We look for the strain along [100] under uniaxial stress at which the minimum direct gap of Si3Ge3N8 (C2) equals 2.72 eV, allowing a tolerance of 0.01 eV. The answer comes from calculations with PBE in VASP. Keep in mind that runs exist only for 0, +1.2, +2.4 and +3.6 %, so the answer must be one of these settings.

A first calculation at 0 % yields 2.84 eV.

The search began at one boundary of the settings, where the value proved too high. Moving to the only side left, it tries +2.4 % and finds 2.72 eV.

This meets the target within the tolerance, and the search stops after two runs.